### Selecting from crystals that contain germanium by transverse speed of sound

Among 8 crystals that contain germanium, a crystal with a transverse speed of sound of 2.203 km/s, within 0.020 km/s, is sought. Candidates are calculated one after another with PBE, using CP2K. The following table lists the candidates with their previously known mean atomic mass.

| candidate | structure | mean atomic mass (u) |
|---|---|---|
| LaTaGe2O8 | I-4m2 | 49 |
| Ca3GeN | Pm-3m | 41 |
| Si2Ge3Sn | I-4m2 | 65 |
| Ge3C | R3m | 57 |
| Pd3Ge | Cu3Au type | 98 |
| SiGe | P3m1 | 50 |
| Si3Ge4Sn | P-43m | 62 |
| HfZn2GeO6 | R3 | 48 |

Among crystals that contain germanium, earlier results indicate that a higher mean atomic mass mostly goes with a lower transverse speed of sound. The search uses this as a guide.

The first crystal taken up is Si3Ge4Sn, and its transverse speed of sound is found to be 3.338 km/s. As the value is too high, a candidate with a higher mean atomic mass is selected, namely Pd3Ge, with 98 u. Its result is 2.212 km/s. With this result inside the tolerance, the search identifies this crystal as the one sought.